## Finding the strain along [0001] under uniaxial stress that gives LiHO (R3m) a chosen volume per atom

For LiHO (R3m), we look for the strain along [0001] under uniaxial stress that gives a volume per atom of 7.35 Å³, to within 0.01 Å³. Each run is a PBEsol calculation in VASP 6.6.1. The choice is restricted to -4.5, -3, -1.5 and 0 %, since these are the only settings at which a run can be made.

We begin at -1.5 % and obtain 7.42 Å³. So far the value is too high. Physics gives a clear hint here: stretching a crystal usually gives it more volume. Following that hint, we move to -4.5 % and obtain 7.27 Å³. The last two points, joined by a straight line, reach the target at about -2.9 %. At -3 %, the nearest setting, the result is 7.35 Å³. This meets the tolerance, and no further runs are needed.